Calculations with rev-vdW-DF2 in VASP are used to find the biaxial strain in the (001) plane at which the mean nearest-neighbour distance of AlB2N3 (Cm) comes to 1.509 Å, to within 0.002 Å. Calculations are available only at -2.4, -1.2, 0, +1.2 and +2.4 %.

At +1.2 %, the starting point, the calculation gives 1.533 Å. Stretching a crystal usually moves its atoms apart, as is known. As the value so far is too high, the search continues with 0 %, which produces 1.521 Å. A straight line through the last two runs reaches the target at about -1.2 %. The nearest available setting lies at -1.2 %, where the result is 1.510 Å. This satisfies the tolerance. The search therefore ends, having required three runs in total.